The question addressed was at which biaxial strain in the (0001) plane the effective hole mass of AlN (wurtzite) attains 0.76 mₑ, within 0.01 mₑ. It was answered by PBEsol calculations performed with Quantum ESPRESSO 7.5. No runs can be carried out except at -2.25, -1.5, -0.75 and 0 %.

The search was started at 0 %. The result was 0.65 mₑ. A value below the target was obtained in the first run, which used a setting at one end of the range. The search is therefore continued on the one remaining side, with -1.5 %. The result is 0.76 mₑ. The target is reached at -1.5 %, with 0.76 mₑ. The search was thus completed after two runs.